The aim was a lattice parameter c of 6.125 Å for WMoP2I2 (Pmc2_1), to within 0.003 Å, by adjusting the pressure. The calculations used optB88-vdW in CP2K. Please keep in mind that only 0, 1, 2 and 4 GPa can be computed. Intermediate settings are not accessible.

At 4 GPa, the calculation gives 6.070 Å. Because pressure usually shortens the lattice parameters, and the current value is too low, the appropriate next step is 1 GPa. The run there gives 6.110 Å. A straight line through the last two runs reaches the target at about −0.1 GPa. The nearest available setting is 0 GPa, which gave 6.124 Å. The result is within the tolerance, which ends the search after three runs.